Controlling the density of PbS (rock salt) through the biaxial strain in the (001) plane

The question addressed here was at which biaxial strain in the (001) plane the density of PbS (rock salt) would equal 7.551 g/cm³ to within 0.020 g/cm³. It was answered with PET-OMat-S calculations in UPET. The grid of settings comprised -1.5, -0.75, 0, +0.75 and +1.5 % only.

The first run, at +0.75 %, gave 7.248 g/cm³. The result was too low. It is known that stretching a crystal usually lowers its density. The search therefore moved to -0.75 %, and this run gave 7.444 g/cm³.

A linear estimate from the last two runs placed the target near -1.57 %, so the next run was made at -1.5 %, the closest available setting. It gave 7.543 g/cm³. This agreed with the target of 7.551 g/cm³ within the tolerance, and no more runs were needed after three runs.